The aim here is to find the biaxial strain in the (0001) plane that gives Ga3InP4 (R3m) an in-plane stress of 4.182 GPa, within 0.500 GPa. All runs use PET-OMAD-S, in UPET. The available runs are limited to -3, -1.5, +1.5 and +3 %.

The first run, at -3 %, gives -5.245 GPa. The next run uses +1.5 % and gives 2.237 GPa. This choice follows from the last result, which was too low, and from the fact that more stretching needs more tensile stress.

A linear estimate from the last two runs puts the target near +2.7 %. The closest available setting is +3 %, which gives 4.308 GPa. This lies close enough to the target of 4.182 GPa. The search stops after three runs.